Using the strain along [100] under uniaxial stress to reach a target density for TaW2 (Fmmm)

Here we want to know what strain along [100] under uniaxial stress brings the density of TaW2 (Fmmm) to 18.036 g/cm³, within a tolerance of 0.006 g/cm³. Each step is a calculation with SevenNet-l3i5 using SevenNet. In this tutorial, the only settings we can run are -2, -1, 0, +1 and +2 %.

Starting at −2 %, the result is 18.166 g/cm³. So far the value is too high. Since stretching a crystal usually lowers its density, the next setting should lie on the side this points to, so we try −1 %. It gives 18.134 g/cm³. Next, we draw a straight line through the last two points. It meets the target near +2.1 %, so we run at +2 %, the closest setting, and get 18.036 g/cm³. That is within the tolerance of the target, so the search is finished.

Below, each run from the steps above appears once, in the same order as in the text.

```
strain (%)  density (g/cm³)
−2                   18.166
−1                   18.134
2                    18.036
```